**Lattice parameter c of LiInO2 (I4_1/amd) and the pressure required for a given value**

The lattice parameter c of LiInO2 (I4_1/amd) is to be brought to 9.03 Å, within 0.03 Å, by adjusting the pressure. Each run is a PBEsol+D3(BJ) calculation in SIESTA. Only the settings 0, 5, 10 and 20 GPa may be used for the runs.

At 5 GPa, the starting point, the result is 8.82 Å. Given that pressure usually shortens the lattice parameters, a value that is too low points towards 0 GPa. The run at that setting gives 9.05 Å. That result lies within the tolerance, and the search is complete.